For 11 films with (111) faces, the question is which one has a surface energy of 2.257 J/m² within 0.070 J/m². Runs use MACE-MPA-0 with MACE 0.3.16, one crystal at a time. The following values of mean nearest-neighbour distance come from earlier calculations on the candidates.

```
candidate	crystal structure	film	mean nearest-neighbour distance (Å)
FePd3(111)	Cu3Au type	4.5 Å	2.6179
Ru(111)	fcc	10.9 Å	2.6366
TaCo3(111)	Cu3Au type	8.3 Å	2.5085
Li3As(111)	Cu3Au type	6.8 Å	2.7077
Co(111)	fcc	8.0 Å	2.4297
Al3Ir(111)	Cu3Au type	11.1 Å	2.6868
Ta(111)	bcc	3.8 Å	2.6263
Al(111)	fcc	7.0 Å	2.8558
Cu3Au(111)	Cu3Au type	6.6 Å	2.6141
CoSi2(111)	fluorite	9.2 Å	2.2982
La3Ga(111)	Cu3Au type	11.4 Å	3.2301
```

The candidates are films with (111) faces. Earlier results for films with (111) faces indicate that a larger mean nearest-neighbour distance mostly comes with a lower surface energy, and this guides which candidate is tried. A first calculation for Al(111) yields 0.768 J/m². The result falls short of the target. Next is Co(111), whose mean nearest-neighbour distance is smaller at 2.4297 Å, and it gives 2.268 J/m². With this result the crystal meets the target of 2.257 J/m², after two runs in all.